The target is a formation energy of -0.721 eV/atom, within 0.070 eV/atom, among 13 crystals that contain cadmium. Each candidate is calculated in turn with r2SCAN, using the unnamed code.

Each candidate's mean nearest-neighbour distance, taken from earlier calculations, is shown in the following table.

| candidate | mean nearest-neighbour distance (Å) |
|---|---|
| Zn3Cd2Te3Se2 (R3m) | 2.629 |
| MgCd2SeS2 (Imm2) | 2.499 |
| CaCdBi4O12 (Pm) | 2.116 |
| ZnCd3Se4 (P3m1) | 2.578 |
| In2CdAg5 (I4/mmm) | 2.958 |
| Cd2TeSe (P3m1) | 2.704 |
| Zn4Cd2Te3S3 (Cm) | 2.462 |
| Al2CdBi2 (Cmmm) | 2.859 |
| Mg2Cd2TeSe3 (P3m1) | 2.627 |
| Cd6Te3Se2S (P3m1) | 2.687 |
| ZnCdSnO4 (Pmc2_1) | 2.058 |
| MgZnCd2O4 (Amm2) | 2.033 |
| CdWPb2O6 (Imm2) | 2.034 |

For crystals that contain cadmium, earlier results show that the formation energy is mostly higher where the mean nearest-neighbour distance is larger. This rule guides which candidate comes next. The first candidate is ZnCdSnO4, with a formation energy of -1.576 eV/atom. Since the result falls short of the target, MgCd2SeS2 follows, its mean nearest-neighbour distance being larger at 2.499 Å. The result is -1.060 eV/atom. The last two points, taken on a straight line, suggest a mean nearest-neighbour distance of about 2.789 Å. The best remaining match is Al2CdBi2, with 2.859 Å, and its result is 0.300 eV/atom. From a linear estimate the target lies near a mean nearest-neighbour distance of 2.589 Å. Among the candidates left, ZnCd3Se4 at 2.578 Å is closest. It returns -0.762 eV/atom. Here the crystal that was looked for is found, and no further candidates are needed.